The question here is at which biaxial strain in the (110) plane the volume per atom of GaAlAs2 (P-4m2) reaches 23.56 Å³, within 0.04 Å³. I answered it with PBEsol calculations in GPAW. Only a fixed set of settings could be run, namely -1.2, 0, +1.2 and +2.4 %.

I began at 0 %, which gave 23.00 Å³. The last result was too low, and because stretching a crystal usually gives it more volume, the following run used +1.2 %. It returned 23.28 Å³.

A straight line through the last two runs reaches the target at about +2.4 %. The nearest available setting is +2.4 %, and it gave 23.54 Å³. Since this value lies within the tolerance, no further runs were needed, and the search took three runs in total.